Goal: find one of 11 crystals that contain sulfur with an effective hole mass of 0.389 mₑ, within 0.040 mₑ. Candidates are calculated one by one with r2SCAN in VASP.

The following table gives the known band gap of the candidates. All values are from earlier calculations.

```
candidate,structure,band gap (eV)
Zn6Te5S,P31m,1.595
SnS,Pnma,1.166
Zn2CdHg3S6,P3m1,0.598
GaCuSeS,Pmm2,0.526
InSnPS6,R3,0.995
Cd3Pb9Te6SeS5,Cm,0.894
AlInS3,Cc,2.199
Cd4TeSeS2,I-4,1.178
Mg2GaAgSe2S2,Pmn2_1,2.384
KS3Br,R3m,1.838
Li2S3,Cmc2_1,1.826
```

The choice follows a trend seen in earlier results for crystals that contain sulfur. When the band gap is larger, the effective hole mass is mostly larger too.

First we calculate Zn2CdHg3S6. The effective hole mass is 0.289 mₑ.

Too low. We pick a candidate with a larger band gap, Cd3Pb9Te6SeS5 (0.894 eV). The result is 0.394 mₑ.

This crystal meets the target of 0.389 mₑ. The search ends here.